We searched for the biaxial strain in the (001) plane that gave AlP (zinc blende) a maximum zone-centre phonon frequency without LO shift of 439.7 cm⁻¹, within 0.9 cm⁻¹. The calculations used PBE+D3(BJ) in CP2K 2026.2. The available settings were -1.6, -0.8, 0, +0.8 and +1.6 %. No others could be used.

At 0 %, the first run gave 447.1 cm⁻¹.
The value lay above the target. One run could not tell us which way to move. At −1.6 %, we got 459.0 cm⁻¹.
Fitting a straight line to the last two points gave about +0.99 %. At +0.8 %, the nearest available setting, the value was 443.7 cm⁻¹.
From the last two runs, a straight line gave about +1.43 %. We took +1.6 %, the closest available. It gave 440.1 cm⁻¹.
That fell within the tolerance. No further run was needed.